The question is at what strain along [001] under uniaxial stress the transverse strain of Mn2Fe3Ni3Pt4 (Amm2) reaches 1.0 %, to within 0.1 %. It is answered by calculations with PBE in VASP 6.6.1. The set-up allows -3, -1.5, +1.5 and +3 % only, so any answer has to come from one of these.

First run at -1.5 %: 0.5 %. Because a crystal that is stretched in one direction usually shrinks across it, and the current value is too low, -3 % is the setting to try next. It gives 1.0 %. This meets the target of 1.0 % to within the tolerance, and the search ends.